**Screening of crystals that contain germanium for a given effective electron mass**

We screen 10 crystals that contain germanium for an effective electron mass of 0.7 mₑ, with a tolerance of 0.1 mₑ. Each calculation uses PBEsol in SIESTA and treats a single candidate. Earlier calculations give the band gap of each candidate, as listed below.

<table>
<tr><th>candidate</th><th>structure</th><th>band gap (eV)</th></tr>
<tr><td>Si2Ge3Sn</td><td>C222_1</td><td>0.5</td></tr>
<tr><td>Sc2ZnGeO6</td><td>I4/m</td><td>2.0</td></tr>
<tr><td>Ge4PbTe2Se3</td><td>R3m</td><td>0.4</td></tr>
<tr><td>ZrSi4GeN8</td><td>C2/m</td><td>1.1</td></tr>
<tr><td>RbKGeF6</td><td>P3m1</td><td>5.7</td></tr>
<tr><td>GeC</td><td>wurtzite</td><td>2.3</td></tr>
<tr><td>HfGe2SnO8</td><td>I-4</td><td>2.3</td></tr>
<tr><td>Si7Ge3</td><td>Imm2</td><td>0.4</td></tr>
<tr><td>MgGeN2</td><td>R-3m</td><td>2.1</td></tr>
<tr><td>MgGeAs2</td><td>Pna2_1</td><td>0.6</td></tr>
</table>

Earlier results for crystals that contain germanium show that a larger band gap mostly goes with a larger effective electron mass. This trend guides the choice of candidates. We start with GeC, which gives 0.3 mₑ. The result is too low. We therefore pick a crystal with a larger band gap: RbKGeF6, at 5.7 eV. It gives 0.7 mₑ. The search is complete after two runs, as this crystal meets the target within the tolerance.